**BaSrRu2O6 (I-42m): the biaxial strain in the (001) plane required for a prescribed density**

To determine at which biaxial strain in the (001) plane the density of BaSrRu2O6 (I-42m) comes to 6.871 g/cm³ (within 0.020 g/cm³), we performed a series of PBE calculations with the unnamed code. Runs can be carried out only at -2, -1, 0, +1 and +2 %, with no intermediate settings.

The search starts at 0 % with a result of 6.782 g/cm³.

With the current value too low, the choice of the next setting follows from the fact that stretching a crystal usually lowers its density. Accordingly, -1 % is calculated next and yields 6.859 g/cm³.

The result lies close enough to 6.871 g/cm³ to fall within the tolerance, and no further runs are needed.